Question: for which pressure is the change in volume per atom of AlGa3O6 (Cm) equal to -3.029 %, within 0.400 %? I settle it with calculations at the GFN1-xTB level in tblite. Runs are only possible at 2.5, 5, 7.5 and 10 GPa.

A first run at 2.5 GPa yields -1.978 %.

Starting from the extreme setting gave a value that is too high, so I move inward to 5 GPa. The result is -3.765 %. No setting meets the tolerance. 2.5 GPa and 5 GPa are neighbours and bracket the target of -3.029 %, yet both miss it. I take 5 GPa as the closest, with -3.765 %, and note that linear interpolation puts the target at about 4.0 GPa.